We search among 13 crystals that contain sulfur for one with a band gap of 1.949 eV within 0.100 eV, computing one candidate after the other with HSE06 in VASP 6.6.1. The table below lists the formation energy for each candidate, taken from earlier calculations.

```
candidate      structure  formation energy (eV/atom)
Cu2HgSiTeSeS2         Cm                     -0.3932
RbKS              P4/nmm                     -1.0675
Mg6SeS5            P-62m                     -1.5098
NaGaS2             I-42d                     -1.0663
CdS                 P3m1                     -0.7463
CaCu2S2            P-3m1                     -1.1066
Sr2CaS3            P-3m1                     -2.2943
MgZn3Cd2S6          P31m                     -0.9539
HgPbSeS             P3m1                     -0.2869
MgGeS3               R-3                     -0.6734
Al2GaAg3S6          P31m                     -0.6970
Sr4Cu4Se2SOF4       I4mm                     -2.1860
Sn2PbS3            P-3m1                     -0.3962
```

Earlier results for crystals that contain sulfur show that those with a higher formation energy mostly have a smaller band gap. We use this to guide the choice.

1. First we compute CdS and find a band gap of 2.130 eV.
2. That is too high, so we take a crystal with a higher formation energy: MgGeS3, with -0.6734 eV/atom. It gives 1.881 eV.

With this the target 1.949 eV is reached, and this crystal is our answer. The search uses two runs.